## Finding the biaxial strain in the (001) plane that gives Sc5GaN6 (C2/m) a set minimum direct gap

We look for the biaxial strain in the (001) plane that brings the minimum direct gap of Sc5GaN6 (C2/m) to 2.439 eV, to within 0.004 eV, with HSE06 calculations run in VASP. No setting other than 0, +1, +2 and +3 % can be run.

We start at +2 % and obtain 2.395 eV.

Since one run cannot tell which way raises the value, the next run is at +3 %, giving 2.358 eV.

From a straight line through the last two points, the target lies at about +0.8 %. At +1 %, the nearest available setting, the run gives 2.425 eV.

The step was in the right direction but fell short. Continuing to 0 % gives 2.446 eV.

Neither 0 % nor +1 %, two neighbouring settings, gives a result within the tolerance, although 2.439 eV lies between their results. 0 % comes closest with 2.446 eV. The interpolated setting is about +0.3 %.